**Screening crystals that contain indium for a chosen band gap**

Target: a band gap of 0.98 eV, with a tolerance of 0.07 eV, from a pool of 10 crystals that contain indium. We calculate candidates one by one with G0W0@HSE06 in VASP. Before these calculations, the structures had been relaxed with r2SCAN. Here is the mean atomic mass of every candidate, which we know beforehand.

| candidate | structure | mean atomic mass (u) |
|---|---|---|
| ScIn3C3 | P6_3/mmc | 61 |
| YSc2InN4 | Cm | 44 |
| Ga3InSb4 | P-43m | 101 |
| In2CdGeP4 | I-42m | 67 |
| TaNbIn2O8 | P2 | 53 |
| GaInN2 | R-3m | 53 |
| InCu2BS4 | I-4 | 48 |
| CuInS2 | I-42d | 61 |
| AlInSbAs | P3m1 | 85 |
| AlGaIn2Te4 | I-42m | 105 |

Earlier results for crystals that contain indium show that those with a higher mean atomic mass mostly have a smaller band gap. We use this to choose the next candidate. The first calculation, for GaInN2, gives a band gap of 1.64 eV. That is too high, so the next pick has a higher mean atomic mass: ScIn3C3, at 61 u. It gives 1.02 eV. This is the crystal we were after, found after two runs.